# Picking from crystals that contain manganese a crystal with the right Debye temperature

To find a crystal with a Debye temperature of 267 K (within 20 K) among 12 crystals that contain manganese, I ran PET-OMat-S calculations in UPET, one candidate after another. The candidates' volumes per atom, from calculations done earlier, are set out in this table:

```
candidate,structure,volume per atom (Å³)
MnAlSbS,R3m,25.848
VMnO4,Cmmm,10.038
MnCoNi,P3m1,10.640
MnPt,P4/mmm,14.984
Mn2CrSn,Heusler,13.950
Mn2CoSi,F-43m,11.149
MnFeW2,P4/mmm,13.558
TiMnAl2O6,R3,9.924
MnAlInNi,P4/mmm,14.408
MnIr3N,Pm-3m,13.642
Mn2TeSe,P3m1,28.960
MnWSi2,Amm2,13.105
```

For crystals that contain manganese, previous results suggest that where the volume per atom is larger, the Debye temperature is mostly lower. I let that guide the search. For MnCoNi, the first candidate, the Debye temperature came out as 505 K. Being above the target, this pointed towards a larger volume per atom, so I took MnPt next, with a volume per atom of 14.984 Å³, and got 298 K. That is too high, so the next candidate had a larger volume per atom: MnAlSbS, at 25.848 Å³. It gave 264 K. This crystal fits the target, so no further candidates needed checking.